This part concerns ZnAl4SnO8 (C2/m). Using PBEsol calculations in SIESTA, I search for the biaxial strain in the (001) plane at which its band gap is 0.39 eV, give or take 0.01 eV. I can only run calculations at the following settings: -0.75, 0, +0.75 and +1.5 %.

My first calculation was at 0 %. The result is 0.32 eV. The value is below the target, and with a single point I cannot tell which way to move. I tried -0.75 % next and got 0.30 eV. The last step went the wrong way, so I went to +0.75 % on the other side. It gives 0.35 eV. Drawing a straight line through the last two results, I estimate the target at roughly +1.95 %. I ran the closest available setting, +1.5 %, and got 0.39 eV. That is close enough to the target of 0.39 eV, and the search ends here.